Screening of crystals of three elements for a prescribed density

The search covers 16 crystals of three elements, with a target density of 5.193 g/cm³ and a tolerance of 0.100 g/cm³. Calculations are made with PBE+D3 in SIESTA, one candidate at a time.

The candidates are listed with their known mean atomic mass.

| candidate | structure | mean atomic mass (u) |
|---|---|---|
| GaAgTe2 | I-42d | 108.20 |
| Al2SeS | P-6m2 | 41.25 |
| LiZnN | half-Heusler | 28.78 |
| Na3AsS4 | P-42_1c | 34.02 |
| K4ZnP2 | R-3m | 40.53 |
| Al7BP8 | R3m | 27.97 |
| Ca2AsCl | P3m1 | 47.63 |
| Ag2IBr | P4/nmm | 105.64 |
| MgCd2Te3 | I-4m2 | 105.32 |
| MgSnO3 | Pnma | 38.20 |
| LaAlSi | I4_1md | 64.66 |
| AlIn2P3 | P3m1 | 58.26 |
| Al2AsP | Pmn2_1 | 39.96 |
| RbNaO2 | Pmmn | 35.11 |
| ZnSnO3 | C2/m | 46.42 |
| MgH2O2 | P-3m1 | 11.66 |

Earlier results for crystals of three elements show that those with a higher mean atomic mass mostly have a higher density. This is used to guide the choice of candidates. For K4ZnP2, the first candidate, the density comes out as 1.978 g/cm³. Too low. A higher mean atomic mass is chosen next, that of MgCd2Te3 (105.32 u), which yields 5.144 g/cm³. The search ends with MgCd2Te3, whose value of 5.144 g/cm³ meets the target of 5.193 g/cm³ after two runs.